Calculations with PBEsol in VASP 6.6.1 are used to find the biaxial strain in the (100) plane at which Al2Ga4As5P (Cm) has a band gap of 0.444 eV, to within 0.030 eV. Calculations are available for -1.5, 0, +1.5 and +3 % only.

A first run at -1.5 % gives 0.984 eV. Since the value at the extreme setting was already too high, the search is limited to the settings on one side. 0 % is tried next and gives 0.925 eV. The last step went the right way but not far enough, so +3 %, further on, is tried next. It gives 0.435 eV. The target is thus met within the tolerance after three runs.